We want to find the biaxial strain in the (001) plane at which SnO2 (rutile) has a density of 6.78 g/cm³, to within 0.01 g/cm³, using rigid-ion Morse calculations in LAMMPS. Calculations are available only at the following settings: -1, 0, +1 and +2 %.

At -1 %, the first run gives 7.07 g/cm³. With the result too high, we can rely on a simple physical fact: stretching a crystal usually lowers its density. The setting that this suggests next is +1 %, and it gives 6.87 g/cm³. The last two runs, joined by a straight line, suggest about +1.9 %. We therefore try +2 %, the nearest available setting, which gives 6.78 g/cm³. The result lies within the tolerance of the target value, so no further runs are needed.